Runs with MACE-MPA-0 in MACE are used to find the biaxial strain in the (0001) plane that brings the mean nearest-neighbour distance of AlGaO3 (R-3) to 1.8880 Å, within 0.0020 Å. Calculations are available only at -1.5, -0.75, 0, +0.75 and +1.5 %.

The first run, at 0 %, gives 1.8965 Å. So far the result is too high, and stretching a crystal usually moves its atoms apart. The search therefore continues with -0.75 %, giving 1.8882 Å. This is within the tolerance, so the search ends after two runs.